To find which of 9 crystals that contain oxygen reaches a minimum direct gap of 6.80 eV within 0.20 eV, the candidates are calculated one after another with VASP 6.6.1 at the G0W0@PBEsol level. All crystals were first relaxed at the PBEsol level, and these structures were then used throughout.

The table below gives the mean atomic mass of each candidate, which is known beforehand.

\begin{tabular}{lr}
\hline
candidate & mean atomic mass (u) \\
\hline
LaTaN2O (Fmmm) & 72.8 \\
Zn3CdO4 (P3m1) & 46.6 \\
ScAlO3 (R3c) & 24.0 \\
Al2GaInO6 (R3) & 33.5 \\
Mg3CdO4 (Pm-3m) & 31.2 \\
SiGeN2O (P2\_1) & 28.9 \\
Ba2ScNbO6 (Fm-3m) & 50.9 \\
ScGaO3 (P6\_3/mmc) & 32.5 \\
Si3GeO8 (Pmmm) & 23.7 \\
\hline
\end{tabular}

Since earlier results for crystals that contain oxygen show that those with a higher mean atomic mass mostly have a smaller minimum direct gap, the mean atomic mass of each candidate offered a guide to where its minimum direct gap would lie.

Zn3CdO4 is taken as the first candidate and yields 0.95 eV. The value lies below the target, which points to a candidate whose mean atomic mass is lower. For Si3GeO8, with 23.7 u, the result is 6.67 eV. This crystal is therefore the one that was sought, and the search ended there.